The question is which share of Si replaced by C brings the Poisson's ratio of Si (diamond) to 0.15, within 0.01. It is answered by PBE calculations carried out with VASP 6.6.1. Runs are available at 0, 12.5, 62.5, 87.5 and 100 % and at no intermediate or further settings.

Starting at 12.5 %, the calculated value is 0.21.

Too high a value was obtained. With only one run the direction is unknown, so a second one is done at 62.5 %. It gives 0.15. This is sufficiently close to the target of 0.15, so the search ends after two runs.